**Selecting from crystals of space group Cm that contain selenium by their density**

Which of 14 crystals of space group Cm that contain selenium has a density of 3.3 g/cm³, within 0.1 g/cm³? We calculate the density for one candidate at a time with SevenNet-0 in SevenNet 0.13.0.

The mean atomic mass of each candidate is already known and is listed below.

```json
[
  {"candidate": "Mg2PbTe2Se", "mean atomic mass (u)": 98.3},
  {"candidate": "MgZn2CdSe4", "mean atomic mass (u)": 72.9},
  {"candidate": "MgCd4HgSeS5", "mean atomic mass (u)": 76.2},
  {"candidate": "Sn2Sb2Se5", "mean atomic mass (u)": 97.3},
  {"candidate": "Cd7Te4Se2S", "mean atomic mass (u)": 106.2},
  {"candidate": "Zn2Cd2TeSe3", "mean atomic mass (u)": 90.0},
  {"candidate": "KNaAg2Se2", "mean atomic mass (u)": 72.6},
  {"candidate": "Mg5Te3Se2", "mean atomic mass (u)": 66.2},
  {"candidate": "K2Na3Ag3Se4", "mean atomic mass (u)": 65.6},
  {"candidate": "Mg4TeSe3", "mean atomic mass (u)": 57.7},
  {"candidate": "CuAg2SeC3S2N3", "mean atomic mass (u)": 41.7},
  {"candidate": "MgSn4Se2S3", "mean atomic mass (u)": 75.3},
  {"candidate": "Sn4Se3S5", "mean atomic mass (u)": 72.7},
  {"candidate": "Cd2SeS", "mean atomic mass (u)": 84.0}
]
```

For crystals of space group Cm that contain selenium, earlier results suggest that the density is mostly higher where the mean atomic mass is higher. We let this guide the search.

Our first choice is MgCd4HgSeS5. Its density is 4.8 g/cm³. To bring the result down, we choose CuAg2SeC3S2N3, whose mean atomic mass is lower at 41.7 u. The calculation gives 3.1 g/cm³. To bring the result up, we choose Mg4TeSe3, whose mean atomic mass is higher at 57.7 u. The calculation gives 3.3 g/cm³. The value agrees with the target within the tolerance, and the search is complete after three runs.